# Volume per atom of RhRu (R-3m) as a function of biaxial strain in the (11-20) plane

We look for the biaxial strain in the (11-20) plane that gives RhRu (R-3m) a volume per atom of 13.62 Å³, to within 0.02 Å³. Each run is a PBE calculation in Quantum ESPRESSO. Only a limited set of settings is available. It consists of -2.25, -1.5, -0.75 and 0 %.

We start at 0 %. The result is 13.92 Å³. Our value is too high. Because stretching a crystal usually gives it more volume, the search moves toward -0.75 %. That run gives 13.77 Å³. A straight line through the last two runs reaches the target near -1.50 %. The closest available setting is -1.5 %. It gives 13.63 Å³. It meets the tolerance. In total the search took three runs.